Finding the right pressure for the lattice parameter a of PbSe (rock salt)

Which pressure puts the lattice parameter a of PbSe (rock salt) at 6.0833 Å, allowing 0.0030 Å either way? Runs with PBEsol in VASP provide the answer. The calculations could be run only at 0, 0.5, 1 and 1.5 GPa.

The search begins at 0 GPa, which gives 6.1030 Å. The value stands too high at this point. Because pressure usually shortens the lattice parameters, the right move is clear. The search goes to 0.5 GPa. There it finds 6.0843 Å. The value falls within the tolerance. With two runs, the search is complete.